# Finding the pressure that gives SrS (rock salt) the wanted minimum direct gap

The goal is to find the pressure at which the minimum direct gap for SrS (rock salt) comes to 3.38 eV, within 0.01 eV. I ran r2SCAN calculations in VASP at several settings. Runs are limited to 0, 1.5, 3 and 4.5 GPa, and no other settings are available.

The first setting tried is 4.5 GPa, which gives 3.23 eV.

Since the first run used an extreme setting and its value was too low, the search can only move one way from there. The next run, with 1.5 GPa, gave 3.33 eV.

Going by a straight line through the previous two points, the target should be near 0.0 GPa. At 0 GPa, the nearest setting on offer, the result is 3.38 eV.

That sits within the tolerance of the target, so no further runs are needed. Total: three runs.